# Setting the pressure for a target mean nearest-neighbour distance in LiCuPbN2 (P-4m2)

We look for the pressure that gives LiCuPbN2 (P-4m2) a mean nearest-neighbour distance of 2.16 Å, within 0.01 Å, using SevenNet-l3i5 calculations in SevenNet. The available runs cover 0, 4, 8 and 12 GPa and nothing in between.

The search opens at 0 GPa, where the result is 2.23 Å. So far the result is too high, and pressure usually brings the atoms closer together. That points the search toward 4 GPa, where the value becomes 2.20 Å. Treating the change between the last two runs as linear, we expect the target near 9.3 GPa. The run at 8 GPa, the nearest available, gives 2.18 Å. Drawing a straight line through the last two points puts the target near 12.0 GPa. The closest setting we can use is 12 GPa, and it yields 2.15 Å. This lies close enough to the target to end the search.

The following table collects each run described so far, from first to last.

| pressure (GPa) | mean nearest-neighbour distance (Å) |
|---|---|
| 0 | 2.23 |
| 4 | 2.20 |
| 8 | 2.18 |
| 12 | 2.15 |